Using VASP 6.6.1 and PBE, we look for the strain along [001] under uniaxial stress at which the calculated mean nearest-neighbour distance of Mg2AlGaIn2O8 (Pm) equals 1.986 Å, allowing a deviation of 0.001 Å. Only 0, +1, +2 and +3 % are available as settings for the runs, and any answer must be chosen from among them.

Our first run is at 0 %, and it comes out at 1.976 Å. Our current result is too low, and we know that stretching a crystal usually moves its atoms apart. This tells us which side of the range to search, and the next run, with +1 %, gives 1.981 Å. A straight line through the last two runs reaches the target at about +2.0 %. The nearest available setting is +2 %, and it gives 1.986 Å. That is close enough to the target of 1.986 Å, and the search stops after three runs.